A scan over the strain along [010] under uniaxial stress to reach a wanted density for GaInO3 (Cm)

Our aim is a density of 6.167 g/cm³ for GaInO3 (Cm), within 0.006 g/cm³. The setting to vary is the strain along [010] under uniaxial stress, and each run is a PBE calculation in the unnamed code. Runs can be done at -3.6, -2.4, -1.2 and 0 %, but not at any setting in between or beyond.

Our starting point is 0 %, which gives 6.092 g/cm³. The current result is too low. Given that stretching a crystal usually lowers its density, the setting -1.2 % is the sensible next step, and it yields 6.126 g/cm³.

A linear estimate from the last two runs points to about -2.6 %. We use -2.4 %, the nearest setting we can run, and obtain 6.168 g/cm³. That is close enough to the target of 6.167 g/cm³, so the search ends after three runs.